Among 13 arsenic-doped crystals, the one with a substitution energy of 3.15 eV, within 0.20 eV, is sought. The substitution energy is calculated for one candidate at a time with r2SCAN+SOC in the unnamed plane-wave code.

The candidates are listed below together with their distance to the site's neighbours, taken from earlier calculations.

| candidate | crystal structure | defect | mean distance to neighbours (Å) |
|---|---|---|---|
| Nb3Si | Pm-3n | As-doped, cell of 32 atoms | 2.8728 |
| CuAg2PSe4 | I-4 | As-doped, cell of 40 atoms | 2.3879 |
| Nb5Si3 | P6_3/mcm | As-doped, cell of 32 atoms | 2.8278 |
| Ir | fcc | As-doped, cell of 36 atoms | 2.7386 |
| V3Ge | Pm-3n | As-doped, cell of 32 atoms | 2.6391 |
| Ti6SiGe2 | P-62m | As-doped, cell of 54 atoms | 2.5905 |
| BN | wurtzite | As-doped, cell of 72 atoms | 1.9096 |
| HfN | rock salt | As-doped, cell of 54 atoms | 2.4697 |
| FeSi | CsCl type | As-doped, cell of 32 atoms | 2.3915 |
| Pd | fcc | As-doped, cell of 27 atoms | 2.7486 |
| TaC | rock salt | As-doped, cell of 54 atoms | 2.1928 |
| BiVO4 | I4_1/a | As-doped, cell of 24 atoms | 2.5271 |
| Sc3InN2 | P6_3/mmc | As-doped, cell of 36 atoms | 2.5112 |

Among arsenic-doped crystals, earlier results indicate that the substitution energy is mostly lower where the distance to the site's neighbours is larger. This trend was used in selecting candidates.

A first calculation is performed for As-doped HfN and yields a substitution energy of 5.22 eV.

As the value exceeds the target, a candidate with a larger distance to the site's neighbours is chosen, namely As-doped V3Ge (2.6391 Å), which yields -0.62 eV.

A linear estimate from the two most recent results points to a distance to the site's neighbours of about 2.5297 Å. The nearest remaining candidate is As-doped BiVO4, with 2.5271 Å, for which 0.82 eV is obtained.

Since the value is too low, the search moves to a smaller distance to the site's neighbours. For As-doped Sc3InN2, with 2.5112 Å, 3.24 eV is obtained.

This is within the tolerance of the target, 3.15 eV, and this crystal is therefore identified as the one sought. The search ended after four runs.